Here we look for the strain along [110] under uniaxial stress at which the maximum zone-centre phonon frequency without LO shift of SrB6 (Pm-3m) equals 1200.19 cm⁻¹, within 1.00 cm⁻¹, based on PET-OMat-S calculations in UPET 0.3.1. Runs are available only at the following settings: -2.25, -1.5, -0.75 and 0 %.

Starting at 0 %, the calculation gives 1187.56 cm⁻¹. The search started at one end of the range of settings. That first value was too low, so the search has to head the other way. Trying -0.75 % gives 1193.78 cm⁻¹. A straight line through the last two runs reaches the target at about -1.52 %. The nearest available setting is -1.5 %, which gives 1200.07 cm⁻¹. This result is close enough to the target of 1200.19 cm⁻¹, and the search stops after three runs.

Each run described above appears in the table below, in the order in which it was carried out.

```
strain (%)  max. phonon at Γ, no LO shift (cm⁻¹)
0                                        1187.56
-0.75                                    1193.78
-1.5                                     1200.07
```